At which share of S replaced by Se does the volume per atom of CdS (zinc blende) come to 29.741 Å³, within 0.200 Å³? Calculations with PBE in Quantum ESPRESSO answer the question. For this question, the data set offers runs at 0, 25, 50, 75 and 100 % and nowhere else.

At 0 %, the first calculation yields 26.155 Å³. The search opens at the extreme setting, and the result falls short of the target. Settings on one side are all that is left, and the next run, at 50 %, yields 27.927 Å³.

We keep the direction and extend the step to 75 %, which returns 28.869 Å³. A linear estimate from the last two runs puts the target near 98 %. We run at 100 %, the closest setting available, and obtain 29.835 Å³. With this result inside the tolerance, the search is complete.